# Selecting a crystal by Debye temperature from crystals that contain niobium

I searched 9 crystals that contain niobium for a Debye temperature of 423 K within 20 K. The Debye temperature of each candidate was computed individually with r2SCAN in the unnamed code.

The table below lists the volume per atom of each candidate, taken from earlier calculations.

```
candidate           volume per atom (Å³)
TaNbN2 (Pc)                        10.82
TiNb2CN2 (P-6m2)                   10.72
HfNbSi (P3m1)                      19.05
NbZn3 (Cu3Au type)                 14.84
TaNbRuW (F-43m)                    16.12
Nb2Mo (P-3m1)                      17.09
TaNbN2 (P-6m2)                     10.62
Hf2NbCN2 (P3m1)                    11.59
ZrTi2NbN4 (P4mm)                   10.53
```

Earlier results for crystals that contain niobium show that those with a larger volume per atom mostly have a lower Debye temperature, and I used this to guide the choice.

1. I began with Nb2Mo, which gave 319 K.
2. As the result was below the target, the next candidate needed a smaller volume per atom. NbZn3, with 14.84 Å³, gave 425 K.

Its value matches the target of 423 K within the tolerance, so this is the crystal I was looking for.